The question is which of 10 crystals of space group Pmn2_1 reaches a shear modulus of 62.18 GPa, within 3.00 GPa. I compute the candidates one by one with PET-MAD-S 1.6 in UPET.

Earlier calculations provide the volume per atom for each candidate, as follows.

```
candidate,volume per atom (Å³)
HfIrSi2,15.09
IrSbS,19.50
CuAgSb2S4,22.42
CdPbTe2,32.70
Mg3AlBS6,19.53
IrBiS,20.61
Li2AlCuN2,9.34
NbMoO4,11.39
InCd2AgS4,25.02
VWCN,9.58
```

For crystals of space group Pmn2_1, a larger volume per atom has mostly gone with a lower shear modulus in earlier results, and this guided my choice.

1. The first candidate is Mg3AlBS6, with a shear modulus of 26.02 GPa.
2. Too low, so next comes HfIrSi2 with a smaller volume per atom of 15.09 Å³, giving 63.15 GPa.

This crystal meets the target of 62.18 GPa, which ends the search.